This page records a search among 12 crystals of space group Pm for a volume per atom of 12.847 Å³, with a tolerance of 0.700 Å³. Each candidate is calculated in turn with PBEsol in VASP 6.6.1. Below, each candidate is listed with its known mean atomic mass.

| candidate | mean atomic mass (u) |
|---|---|
| AlIn3SbAsP2 | 79 |
| Ga2Tl2Bi3Sb | 162 |
| AlAuIr3B7 | 73 |
| Zn3CdO4 | 47 |
| Ni2PtIrSi2Ge2 | 88 |
| Al4GaIn5P10 | 53 |
| Cd4Te2SeS | 102 |
| Si2GeSnC4 | 37 |
| Be3CdO4 | 25 |
| Si4Ge11Sn | 64 |
| LiAg5Sn2 | 98 |
| ScCo3Rh3P4 | 59 |

Earlier results for crystals of space group Pm show that those with a higher mean atomic mass mostly have a larger volume per atom, which guides the choice.

We start with Si2GeSnC4, which gives 12.064 Å³. Too low, then, so we look for a higher mean atomic mass and pick Zn3CdO4 (47 u). The result is 12.852 Å³. That matches the target of 12.847 Å³, and the search stops after two runs.